Finding the pressure that gives TiAl3 (I4/mmm) a target lattice parameter c

Using rVV10 in VASP 6.6.1, we looked for the pressure at which the lattice parameter c of TiAl3 (I4/mmm) equals 8.4662 Å to within 0.0100 Å. Because runs can only be done at 0, 3, 6 and 9 GPa, the question has to be settled at one of these settings.

A first run at 0 GPa comes out at 8.6138 Å. Our current value is too high. Physics points the way here: pressure usually shortens the lattice parameters. Following that, we moved to 3 GPa and obtained 8.5345 Å. Drawing a straight line through the last two results puts the target near 5.6 GPa, so we run at 6 GPa, the closest setting available, and get 8.4639 Å. That is close enough to the target of 8.4662 Å, and no further runs are needed.